Selecting from crystals of two elements by minimum direct gap

Among 10 crystals of two elements, we look for a minimum direct gap of 2.2 eV, to within 0.2 eV, running rSCAN in GPAW for one candidate after another. Relaxation of the structures had been done with LDA ahead of these runs. Listed below: the known mean atomic mass of all candidates.

```
candidate    structure  mean atomic mass (u)
HfO2          P4_2/nmc                    70
ZnSe       zinc blende                    72
TiO2          P4_2/nmc                    27
TiO2          I4_1/amd                    27
ZrO2          P4_2/nmc                    41
ZnSe          wurtzite                    72
Al2O3             R-3c                    20
SiSn          wurtzite                    73
SnO2          P4_2/nmc                    50
TlS             I4/mcm                   118
```

Guiding the choice is a trend from earlier results for crystals of two elements: those with a higher mean atomic mass mostly have a smaller minimum direct gap.

1. Starting with HfO2 gives 5.4 eV.
2. With the value too high, SiSn is tried next for its higher mean atomic mass of 73 u. Result: 0.5 eV.
3. Too low. Turning to a lower mean atomic mass, the next candidate is ZnSe (zinc blende) (72 u), which gives 2.1 eV.

This is the crystal that was looked for. It meets 2.2 eV, and the search needed three runs.